### TiGeO3 (Amm2): finding the pressure that gives a chosen minimum direct gap

At which pressure does the minimum direct gap of TiGeO3 (Amm2) come to 2.71 eV, within 0.01 eV? I answered this with PBEsol+U calculations in Quantum ESPRESSO. All structures come from an earlier relaxation with PBE, and I used them as they were. Runs can be done at 0, 4, 8 and 16 GPa and at no other setting.

The search began at 0 GPa, with a result of 2.60 eV.

Starting from the extreme setting gave a result below the target, so there was only one direction left to go. I moved to 8 GPa, and the result was 2.71 eV.

Since this lies within the tolerance, no further runs were needed. The search took two runs in total.